Find the biaxial strain in the (010) plane for which the minimum direct gap of AlB2N3 (Cmc2_1) is 4.891 eV, to within 0.020 eV. The minimum direct gap comes from TPSS calculations in VASP. The geometries come from an earlier relaxation with r2SCAN, not from the method used for the values. The available settings are -1.6, -0.8, 0, +0.8 and +1.6 %. There are no runs at any other setting.

We start at 0 %. That gives 4.699 eV. −1.6 % next, since the result is too low and a single run shows no direction. It gives 4.384 eV. On a straight line through the last two results, the target sits at about +0.98 %. At +0.8 %, the nearest setting, we get 4.806 eV. A linear estimate from the last two runs gives about +1.28 %. The closest available setting is +1.6 %, and it gives 4.879 eV. That is within the tolerance, so the search stops here.